**A screen of crystals of space group P-6m2 by transverse speed of sound**

Here the question is which of 12 crystals of space group P-6m2 gives a transverse speed of sound of 1.476 km/s. A deviation of 0.060 km/s is allowed. The transverse speed of sound is calculated candidate by candidate, using SevenNet-l3i5 in SevenNet 0.13.0.

For each candidate, the mean nearest-neighbour distance has already been calculated. The values are collected below.

| candidate | mean nearest-neighbour distance (Å) |
|---|---|
| RbIn6Ni4 | 2.69 |
| CoCu7 | 2.54 |
| MgZrInC | 2.51 |
| Ni2Pd | 2.53 |
| NbAlWC | 2.32 |
| HfNbN2 | 2.25 |
| Co6NiPt | 2.50 |
| EuAl9CoPd | 2.55 |
| AlGaIn2S6 | 2.46 |
| ZrMoN2 | 2.23 |
| Ti2PBr | 2.54 |
| HfNbC2 | 2.28 |

Earlier results for crystals of space group P-6m2 show a trend. Those with a larger mean nearest-neighbour distance mostly have a lower transverse speed of sound. This guides the choice. First comes AlGaIn2S6. Its result is 2.502 km/s. The value is too high. The next crystal, RbIn6Ni4, has a larger mean nearest-neighbour distance: 2.69 Å. It gives 1.507 km/s. RbIn6Ni4 gives 1.507 km/s. This meets the target of 1.476 km/s. The search took two runs.